Calculations with PET-MAD-S 1.6 in UPET were used to find the biaxial strain in the (100) plane that brings the density of NiPdSi2 (Pmn2_1) to 6.921 g/cm³ within 0.006 g/cm³. Within this data set, the setting takes the values -3, -2, -1 and 0 % only.

A first run was made at 0 %. It gives 6.838 g/cm³. The result is too low. The side of the next step is fixed by the fact that stretching a crystal usually lowers its density, and the run at -1 % gave 6.877 g/cm³.

The last two results, connected by a straight line, meet the target at about -2.1 %. At -2 %, the closest available setting, the result is 6.918 g/cm³. This value lies within the tolerance of the target, and the search stops here.

The following table lists all runs in chronological order.

| strain (%) | density (g/cm³) |
|---|---|
| 0 | 6.838 |
| -1 | 6.877 |
| -2 | 6.918 |